We want to find the shear strain between [100] and [001] at which the band gap of Al2GaAs2P (Imm2) reaches 1.07 eV, within 0.02 eV. We answer this with calculations using LDA in GPAW 26.7.0. Only the following settings are possible for the runs: 0, +2.25, +4.5 and +6.75 %.

We begin with a run at 0 %. It gives 1.33 eV. The search started at one end of the range, and the result was too high. That leaves only the settings on one side. I chose +2.25 % for the next run. The result was 1.23 eV. We draw a straight line through the last two results. It meets the target at about +5.8 %. So we run at +6.75 %, the closest available setting, and get 0.91 eV. Fitting a straight line to the last two runs, we expect the target at about +4.5 %. We run at +4.5 %, as close as we can get. The result is 1.08 eV. This is within the tolerance, and the search is finished.